### The thickness of a film with (100) faces at which ZrHfCN (Pmn2_1) reaches a target density of states near the Fermi level

We determine the thickness of a film with (100) faces at which ZrHfCN (Pmn2_1) has a density of states near the Fermi level of 0.587 states/eV per atom. The tolerance is 0.006 states/eV per atom. Calculations use PBE as implemented in VASP. Calculations are available only at 4.8, 6.4, 8.1 and 9.7 Å.

The first run, at 9.7 Å, gives 0.456 states/eV per atom. The opening run, at an extreme setting, returns too low a value. This leaves settings on one side only. With 6.4 Å, the result is 0.525 states/eV per atom. The change moved toward the target but fell short. The next run goes further, to 4.8 Å. This yields 0.586 states/eV per atom. With this result inside the tolerance, the search stops.